For SbSeI (Pnma), the share of Se replaced by S giving a formation energy of -0.52 eV/atom, to within 0.01 eV/atom, was sought through a series of calculations with PBE+D3(BJ) in GPAW. The runs were restricted to the following settings: 0, 25, 50, 75 and 100 %.

The search began at 0 %, where the calculation gave -0.48 eV/atom. The value from the first run was too high, and that run had already used a setting at the limit of the range. This left settings on one side only. The run with 50 % gave -0.52 eV/atom. This was within the tolerance, and the search ended.